Using VASP 6.6.1 with PBEsol, a series of runs for Ag2Se (Cmcm) was made to locate the thickness of a film with (010) faces that gives a mean nearest-neighbour distance of 2.487 Å to within 0.002 Å. Runs are restricted to 3.9, 7.8, 11.6 and 15.5 Å.

Starting at 15.5 Å, the calculation yields 2.517 Å. At the outermost setting the value already exceeded the target, which leaves settings on one side only. Of these, 11.6 Å is run next, with a result of 2.512 Å. A further step in the same direction, to 3.9 Å, gives 2.486 Å. This lies within the tolerance, so the search ends here.

For reference, the runs discussed above are summarized below in chronological order.

```
thickness (Å)  mean nearest-neighbour distance (Å)
15.5                                         2.517
11.6                                         2.512
3.9                                          2.486
```